**Lattice parameter c of Ru3Mo2 (P-3m1) as a function of pressure**

At which pressure does the lattice parameter c of Ru3Mo2 (P-3m1) reach 22.559 Å, to within 0.010 Å? Calculations with SevenNet-0 in SevenNet 0.13.0 answer this. The available settings are 0, 2.5, 5 and 10 GPa, and no others.

The search begins at 0 GPa, which gives 22.677 Å. 2.5 GPa is tried next because the value so far is too high and pressure usually shortens the lattice parameters. The result is 22.611 Å. A straight line through the last two runs reaches the target at about 4.5 GPa. The nearest available setting, 5 GPa, gives 22.559 Å. That is within the tolerance, so the search ends here.